Finding the share of In replaced by Tl that gives In4CdAs4Se (R3m) a chosen formation energy

The goal here is to find the share of In replaced by Tl at which In4CdAs4Se (R3m) has a formation energy of −0.02 eV/atom, within 0.01 eV/atom. We answer this with PBE, using CP2K 2026.2. The runs can only be made at the following settings: 0, 25, 50, 75 and 100 %.

The search begins with a run at 75 %, which gives −0.09 eV/atom. The value is below the target. With only one run, the direction is not yet known, so we try 25 % next, which gives −0.24 eV/atom. If we draw a straight line through the last two results, it meets the target at roughly 98 %. We use the closest setting, 100 %, and obtain −0.02 eV/atom. This meets the tolerance, and the search finishes.